### Screening crystals that contain tantalum by their formation energy

The goal is a formation energy of -0.478 eV/atom, within 0.100 eV/atom, found among 14 crystals that contain tantalum. The formation energy of each candidate is calculated in turn with PBEsol in the unnamed plane-wave code.

Here is the mean nearest-neighbour distance of each candidate, from earlier calculations.

```
candidate           mean nearest-neighbour distance (Å)
TaNb3N4 (P-6m2)                                  2.1910
TaMoN2 (P6_3/mmc)                                2.1837
Ta2NbWO8 (Imm2)                                  1.9932
TaAl2SbO8 (Cm)                                   1.8623
ZrTaV4 (Pmma)                                    2.6233
TaAlNiRu (P4mm)                                  2.5746
TaAl (P-3m1)                                     2.8121
BaTaAlPbO6 (F-43m)                               2.1189
TaAs2 (I4/mmm)                                   2.7558
ZrTa2NbSi8 (Amm2)                                2.5183
TaMoC2 (R-3m)                                    2.1923
Ta2CuRu (I4/mmm)                                 2.7450
TaNb2N3 (P2/m)                                   2.1770
ZrTi2TaN4 (C2/m)                                 2.1229
```

In earlier results for crystals that contain tantalum, the formation energy was mostly higher where the mean nearest-neighbour distance was larger. This helps decide which candidate to try.

First up is TaNb2N3, with a formation energy of -1.136 eV/atom. That is below the target. A crystal with a larger mean nearest-neighbour distance should help, so ZrTa2NbSi8 (2.5183 Å) is next, giving -0.488 eV/atom. That matches -0.478 eV/atom within the tolerance, so this is our crystal.